Among 11 crystals of space group P3m1, we look for one whose effective hole mass comes to 0.252 mₑ, allowing 0.020 mₑ. The effective hole mass is obtained with r2SCAN in GPAW, candidate by candidate. Before these calculations, all structures were relaxed with PBE+D3(BJ).

Earlier calculations give the minimum direct gap of each candidate, as listed in the following table.

| candidate | minimum direct gap (eV) |
|---|---|
| Al4SeS3 | 2.736 |
| Ga3InSe4 | 1.069 |
| W2Mo2SeS7 | 1.133 |
| In4SeS3 | 1.056 |
| Ga4SeS3 | 1.888 |
| Mg2IBr3 | 3.795 |
| Ga3InS4 | 1.735 |
| Ga2In2Se3S | 1.007 |
| Al3Ga5Se8 | 1.760 |
| HfSeS | 1.884 |
| CuI | 2.048 |

Within crystals of space group P3m1, earlier results show the effective hole mass mostly rising as the minimum direct gap does, so that a larger minimum direct gap points to a larger effective hole mass. This guides the selection. The search starts with Al3Ga5Se8. Its effective hole mass is 0.382 mₑ. Since the value exceeds the target, the search moves to W2Mo2SeS7, whose minimum direct gap of 1.133 eV is smaller. Its result is 0.820 mₑ. Here the rule of thumb fails, as the value for W2Mo2SeS7 has moved away from the target. Other factors besides the minimum direct gap must play a part, and further candidates are needed. With the last value too high, Ga2In2Se3S is taken next, as its minimum direct gap (1.007 eV) is smaller. The calculation yields 0.261 mₑ. The crystal sought is therefore this one, found within the tolerance of the target after three runs.